We sought the thickness of a film with (100) faces at which the mean nearest-neighbour distance of NbAsP (C2/m) reaches 2.5582 Å, within 0.0005 Å, using MACE-MPA-0 calculations in MACE. Runs are available at 4, 8, 12.1 and 16.1 Å and at no other settings.

Starting at 12.1 Å, we obtain 2.5572 Å. Since the first value is below the target and its dependence on the setting is not yet known, a second run at 16.1 Å was made. The result is 2.5568 Å. The last step went in the wrong direction, so the next run was made on the other side, at 4 Å. It gives 2.5680 Å. The results at 4 Å and 12.1 Å enclose the target. A run at the intermediate setting 8 Å gives 2.5585 Å. As this falls within the tolerance, the search stops, having taken four runs in total.